I ask at which strain along [010] under uniaxial stress the volume per atom of Al2GaInN4 (Cm) reaches 12.28 Å³, within 0.01 Å³, and answer it with SevenNet-l3i5 calculations in SevenNet. I can only run calculations at the following settings: -2.4, -1.2, 0, +1.2 and +2.4 %.

I start at 0 % and obtain 12.14 Å³. The value so far is too low. Since stretching a crystal usually gives it more volume, I move to +1.2 %, which gives 12.21 Å³. A linear estimate from the last two runs puts the target near +2.4 %. I run at +2.4 %, the closest available setting, and get 12.27 Å³. This result lies close enough to 12.28 Å³, and the search ends after three runs.

Below, in order of execution, are all the runs covered in this entry.

```
strain (%)  volume per atom (Å³)
0                          12.14
1.2                        12.21
2.4                        12.27
```